A search for a target in-plane stress of NiSi (Pnma) by adjusting the biaxial strain in the (001) plane

The question here is which biaxial strain in the (001) plane brings the in-plane stress of NiSi (Pnma) to 6.4 GPa within 0.7 GPa. It is answered with PBEsol calculations in VASP. At settings other than -2.4, -1.2, +1.2 and +2.4 %, no runs could be done.

The first run, at -1.2 %, gives -3.7 GPa. Up to this point the value was too low. It is known that more stretching needs more tensile stress, so the search moved to +2.4 % and obtained 6.6 GPa. This meets the target within the tolerance, which ended the search. An interpolation between the runs gives about +2.33 % as the setting for exactly 6.4 GPa.